### Tuning the density of states near the Fermi level of Fe2SiGe (P-6m2) by share of Ge replaced by Sn

The target was a density of states near the Fermi level of 0.908 states/eV per atom for Fe2SiGe (P-6m2), with a tolerance of 0.007 states/eV per atom, and the setting to find was the share of Ge replaced by Sn. All runs used PBEsol in GPAW 26.7.0. I was limited to runs at 0, 33.3, 66.7 and 100 %, so no intermediate settings were tried.

At 100 %, the first result was 0.924 states/eV per atom.

The result from the first run, made at an end setting, was too high. Because no setting existed past that end, the search could only continue in one direction, and 33.3 % gave 0.861 states/eV per atom.

The target was bracketed by the runs at 33.3 % and 100 %. A run at 66.7 %, between those, gave 0.904 states/eV per atom.

The result was within the tolerance, which ended the search after three runs.

All runs mentioned so far are collected below in the order they were carried out.

| share replaced (%) | DOS within 0.4 eV of the Fermi level (states/eV per atom) |
|---|---|
| 100 | 0.924 |
| 33.3 | 0.861 |
| 66.7 | 0.904 |